**Finding the biaxial strain in the (0001) plane that gives CeH3C3O6 (R3m) a target volume per atom**

The question is which biaxial strain in the (0001) plane gives CeH3C3O6 (R3m) a volume per atom of 10.34 Å³, within 0.03 Å³. Runs at several settings with MACE-MPA-0 in MACE answer it. For reference, the available settings are -2, -1, 0, +1 and +2 %, and no others.

Starting at -1 %, the calculation gives 10.47 Å³.

The current value is too high. From physics, stretching a crystal usually gives it more volume, so the search steps to -2 %. This gives 10.34 Å³. This lies within the tolerance, so the search ends after two runs.